### Finding a crystal with a set band gap among sheets that contain indium

Of 11 sheets that contain indium, we looked for one with a band gap of 1.457 eV to within 0.060 eV, calculating the band gap with PBEsol in GPAW 26.7.0 for one candidate at a time.

The mean nearest-neighbour distance of each candidate was known from earlier calculations:

| candidate | mean nearest-neighbour distance (Å) |
|---|---|
| LuInAsCl | 2.77 |
| Ga7InSe8 | 2.47 |
| InSiTeS2 | 2.32 |
| Al2InSe2S | 2.41 |
| Ga2InSb3Te3Se6 | 2.76 |
| AlGa2In3Te2Se4 | 2.54 |
| In6TeSe3S2 | 2.60 |
| Ga3In3Te2Se4 | 2.54 |
| InCl3 | 2.53 |
| ScInSb2Se6 | 2.69 |
| InF | 2.31 |

For sheets that contain indium, a larger mean nearest-neighbour distance had mostly come with a smaller band gap in earlier results, so the search followed that trend.

The search began with Ga7InSe8, at 1.958 eV. This was too high, so the next candidate had a larger mean nearest-neighbour distance: AlGa2In3Te2Se4, at 2.54 Å. It gave 1.426 eV. This crystal was the one sought, which ended the search.